We searched for the biaxial strain in the (0001) plane at which the band gap of In4Se3S (P3m1) equals 0.57 eV to within 0.03 eV. All runs used PBE+D3(BJ) as implemented in CP2K. No setting other than -1.5, -0.75, 0, +0.75 and +1.5 % is accessible to the calculations.

The starting point was 0 %, which gave 0.45 eV. The result fell short of the target. A second run at -0.75 % was needed to see which way to move, and it gave 0.58 eV. This lies within the tolerance of the target value. No further runs are needed. From interpolation between the runs, exactly 0.57 eV corresponds to about -0.692 %.